For AlCuBr2Cl2 (Cm), the aim is to find the strain along [010] under uniaxial stress at which the volume per atom comes to 21.840 Å³ within 0.010 Å³. Calculations with LDA, carried out in CP2K, settle the matter. The calculations, however, can be carried out only at the settings -2, -1, 0 and +1 %, and the answer must therefore be sought among these values.

Starting at 0 %, one obtains 21.997 Å³. It is known that stretching a crystal usually gives it more volume. With the current value too high, this fixes the side on which the search must continue, and the run with -2 % returned 21.837 Å³. This meets the target 21.840 Å³ within the tolerance, which concludes the search after two runs. An interpolation between the runs places the point of exactly 21.840 Å³ at about -1.96 %.